We search for the biaxial strain in the (0001) plane that brings the mean nearest-neighbour distance of Cs6Br4O (R-3c) to 3.2016 Å within 0.0010 Å, using PBE in Quantum ESPRESSO 7.5. The setup permits calculations at -1.6, -0.8, 0, +0.8 and +1.6 % and at no other settings.

The first run, at 0 %, gives 3.1963 Å. The current result is too low, and stretching a crystal usually moves its atoms apart. The search therefore tries +0.8 % next and obtains 3.1993 Å. The linear estimate from the last two runs puts the target near +1.41 %. We run the closest setting, +1.6 %, and get 3.2023 Å. The result lies within the tolerance, which ends the search after three runs.